Target: a maximum zone-centre phonon frequency without LO shift of 177.14 cm⁻¹, within 10.00 cm⁻¹, among 11 crystals of two elements. Each candidate is calculated separately with SCAN in GPAW 26.7.0. Earlier calculations give the mean nearest-neighbour distance of every candidate, listed below.

| candidate | structure | mean nearest-neighbour distance (Å) |
|---|---|---|
| GeTe | R3m | 2.8388 |
| AlSb | zinc blende | 2.6643 |
| ZnAu | CsCl type | 2.7126 |
| SiGe | Pmma | 2.3834 |
| Al2Ru | I4/mmm | 2.5755 |
| RuSi2 | fluorite | 2.4356 |
| NiHg | CsCl type | 2.6851 |
| SiGe | zinc blende | 2.4005 |
| YAu | CsCl type | 3.0837 |
| CdO | zinc blende | 2.1903 |
| InAs | zinc blende | 2.6340 |

Past results on crystals of two elements point one way. A larger mean nearest-neighbour distance usually comes with a lower maximum zone-centre phonon frequency without LO shift, and that helps decide what to try. I started with RuSi2, which gives a maximum zone-centre phonon frequency without LO shift of 273.04 cm⁻¹. Too high. Going to a larger mean nearest-neighbour distance, I picked InAs (2.6340 Å), which gives 211.88 cm⁻¹. The last two results, joined by a straight line, point to a mean nearest-neighbour distance of about 2.7467 Å. Among the candidates left, ZnAu is nearest, with 2.7126 Å, and gives 136.04 cm⁻¹. A straight line through the last two results puts the target at a mean nearest-neighbour distance of about 2.6700 Å. Among the remaining candidates, AlSb comes nearest, at 2.6643 Å. It gives 320.51 cm⁻¹. That's too high, so next is a crystal with a larger mean nearest-neighbour distance: NiHg, at 2.6851 Å. It gives 177.11 cm⁻¹. That matches the target of 177.14 cm⁻¹, and the search is done after five runs.